**Finding the biaxial strain in the (100) plane that gives NbP (I4_1md) a chosen volume per atom**

Using UPET 0.3.1 with PET-MAD-S 1.6+D3(BJ), we search for the biaxial strain in the (100) plane at which NbP (I4_1md) reaches a volume per atom of 14.87 Å³, within 0.04 Å³. Calculations are available only at the following settings: -4.5, -3, -1.5 and 0 %.

The first run, at -1.5 %, gives 15.42 Å³.

The value so far is too high. Since stretching a crystal usually gives it more volume, the next setting should lie on the side this indicates, so we try -4.5 %. It gives 14.85 Å³.

The search therefore ends after two runs, since the result is within the tolerance.

If we interpolate between the runs, exactly 14.87 Å³ corresponds to about -4.39 %.